Finding a crystal with a target lattice parameter a among crystals of space group P-31c

We screen 13 crystals of space group P-31c for a lattice parameter a of 5.400 Å, allowing 0.030 Å, with sequential PBE+U calculations in VASP 6.6.1. All candidates come with a known mean atomic mass, given in the following table.

| candidate | mean atomic mass (u) |
|---|---|
| MnAlCuF6 | 29 |
| VCdCuF6 | 38 |
| VCdAgF6 | 43 |
| VAgHgF6 | 53 |
| FeAgPbF6 | 54 |
| VCdAuF6 | 53 |
| MgCoAgF6 | 34 |
| LiCrPdF6 | 31 |
| Li2Ni2B2O7 | 20 |
| CaFeHgF6 | 46 |
| LiZnNiF6 | 27 |
| SrMgCoF6 | 32 |
| LiFePdF6 | 31 |

For crystals of space group P-31c, a higher mean atomic mass mostly goes with a larger lattice parameter a in earlier results. We use this trend to choose the next candidate.

Our first calculation, for LiFePdF6, gives 5.176 Å.

The value falls short of the target. We therefore choose VCdCuF6, whose mean atomic mass is higher at 38 u, and obtain 5.444 Å.

A straight line through the last two results puts the target at a mean atomic mass of about 37 u. Of the remaining candidates, MgCoAgF6 comes closest (34 u) and gives 5.399 Å.

This crystal is therefore the one we look for, and the search ends.